I now ask what biaxial strain in the (010) plane brings the mean nearest-neighbour distance of NbWMo2S8 (Imm2) to 2.4284 Å, allowing a tolerance of 0.0010 Å. To find out, I carried out a series of PBE+D3(BJ) calculations in VASP. Calculations are available only at the following settings: -1.5, 0, +1.5 and +3 %.

At -1.5 %, the starting point, the result is 2.4002 Å. The value so far is too low. Since stretching a crystal usually moves its atoms apart, I move to +1.5 %, which gives 2.4185 Å. A linear estimate from the last two results places the target near +3.1 %. I therefore ran at +3 %, the closest setting available, which gives 2.4287 Å. With this result inside the tolerance, no further runs are needed. The search took three runs.